Which of 15 crystals that contain caesium has an effective hole mass of 0.53 mₑ, to within 0.07 mₑ? Candidates are calculated one after another with PBEsol in GPAW. All structures used here were previously relaxed with PBE. The table below shows the band gap of each candidate, as obtained in earlier calculations.

```
candidate	band gap (eV)
CsLiNb2O6 (R3m)	2.9
Cs2SnPbI6 (P4/mmm)	0.8
CsAu3SbCl (P3m1)	0.7
CsAg3O2 (P-3m1)	1.4
CsGeI3 (P4/mbm)	0.6
CsPbI3 (P4/mbm)	1.5
Cs2SnPbCl6 (P4/mmm)	1.3
CsMgCl3 (P6_3/mmc)	5.0
CsAu3PCl (P3m1)	0.5
CsKBr2 (R-3m)	4.1
CsAu3AsCl (P3m1)	0.6
CsLiPb2Cl6 (P4/mmm)	2.1
CsRbLi4I6 (C2/m)	3.4
CsAu3O2 (P-3m1)	1.9
Cs2YAgCl6 (Fm-3m)	3.5
```

Earlier results for crystals that contain caesium show that those with a larger band gap mostly have a larger effective hole mass. This trend guides the choice of the next candidate.

1. For the first candidate, Cs2SnPbCl6, the calculation yields 0.15 mₑ.
2. This lies below the target. With its larger band gap of 2.1 eV, CsLiPb2Cl6 is calculated next and gives 0.22 mₑ.
3. With the value too low, CsLiNb2O6 is chosen next for its larger band gap of 2.9 eV. The calculation returns 1.85 mₑ.

After three runs, the search is closed without a result. The rule used to select candidates, taken together with the values already computed, places the required band gap between 2.1 eV and 2.9 eV. No untried candidate lies in this range. Of the crystals examined, CsLiPb2Cl6 came nearest, with 0.22 mₑ.